## Which of the crystals that contain zinc has the wanted band gap

Among 16 crystals that contain zinc, we look for a band gap of 1.838 eV, within 0.100 eV. Calculations with vdW-DF-cx in SIESTA handle one candidate at a time. These calculations start from structures relaxed with PBEsol. For every candidate, the mean atomic mass is already known:

<table>
<tr><th>candidate</th><th>structure</th><th>mean atomic mass (u)</th></tr>
<tr><td>ZnSiO3</td><td>R32</td><td>28.3</td></tr>
<tr><td>Nb3Zn</td><td>Pmm2</td><td>86.0</td></tr>
<tr><td>Zn5TeS4</td><td>I-4m2</td><td>58.3</td></tr>
<tr><td>Zn8Se3S5</td><td>P3m1</td><td>57.5</td></tr>
<tr><td>ZnCl2</td><td>Pna2_1</td><td>45.4</td></tr>
<tr><td>Na2Zn2SeC</td><td>P4mm</td><td>44.6</td></tr>
<tr><td>Zn4CdSe5</td><td>R3m</td><td>76.9</td></tr>
<tr><td>Mn2ZnO6</td><td>P-31m</td><td>30.1</td></tr>
<tr><td>ZnBeO2</td><td>I-42d</td><td>26.6</td></tr>
<tr><td>Zn2NiPt</td><td>Pmmm</td><td>96.1</td></tr>
<tr><td>ZnCdW2O8</td><td>P2</td><td>56.1</td></tr>
<tr><td>Mg3ZnO4</td><td>R-3m</td><td>25.3</td></tr>
<tr><td>Zn2GeSnO6</td><td>R3</td><td>41.8</td></tr>
<tr><td>Cu2ZnSnSe4</td><td>I-42m</td><td>78.4</td></tr>
<tr><td>MgZnSe2</td><td>P6_3mc</td><td>61.9</td></tr>
<tr><td>ZnSiN2</td><td>Pna2_1</td><td>30.4</td></tr>
</table>

The choice of candidates draws on a trend seen in crystals that contain zinc. There, a higher mean atomic mass mostly goes with a smaller band gap. The search opens with Zn4CdSe5. Its band gap is 1.024 eV. This is below the target. A candidate with a lower mean atomic mass should help, and MgZnSe2 has one, at 61.9 u. Its result is 1.868 eV. That result is close enough to the target of 1.838 eV. The search ends with this crystal.